We want to find the strain along [010] under uniaxial stress at which Zn4TeSe2S (Cm) has a mean nearest-neighbour distance of 2.4527 Å, within 0.0008 Å. To find it, we use calculations with PET-OMat-S, carried out in UPET 0.3.1. Calculations are available only at the following settings: -2.4, -1.2, 0, +1.2 and +2.4 %.

A first run at 0 % yields 2.4453 Å. The value so far is too low. Since stretching a crystal usually moves its atoms apart, the next setting should lie on the side this indicates, so we try +2.4 %. It gives 2.4524 Å. With this, the target of 2.4527 Å is met within the tolerance, and the search is complete.